## Tuning the volume per atom of MoSiGe (P2_1/m) through the strain along [100] under uniaxial stress

Here is our question. At which strain along [100] under uniaxial stress does the volume per atom of MoSiGe (P2_1/m) reach 15.22 Å³, within 0.01 Å³? We answer it with PET-OMat-S calculations in UPET. Keep in mind that only a few settings are available. They are 0, +1, +2 and +3 %.

We begin at 0 %. The first run gives 15.18 Å³. The current value is too low. Here the physics helps, since stretching a crystal usually gives it more volume. The next setting is therefore +2 %. It gives 15.33 Å³. Let us use a straight line through the last two results. It suggests about +0.5 %. The closest setting we can run is +1 %. The result there is 15.25 Å³. The search ends without a match. The target is 15.22 Å³. It lies between the results for 0 % and +1 %, which are neighbouring settings. Neither result is within the tolerance. +1 % comes closest, with 15.25 Å³. By linear interpolation, the target would be reached at about +0.6 %.